Finding the biaxial strain in the (0001) plane that gives InCuI4 (R-3m) the wanted density

To find at which biaxial strain in the (0001) plane the density of InCuI4 (R-3m) comes to 6.224 g/cm³, within 0.020 g/cm³, we ran calculations with PBE+D3(BJ) in the unnamed code. The available settings are limited to -3, -1.5, 0, +1.5 and +3 %, and no runs are possible between or beyond them.

We start at 0 %, which gives 6.015 g/cm³. So far the result is too low. It is known that stretching a crystal usually lowers its density, and this points to −3 % as the next setting. That run gives 6.233 g/cm³. With this result inside the tolerance, the search for 6.224 g/cm³ is complete after two runs.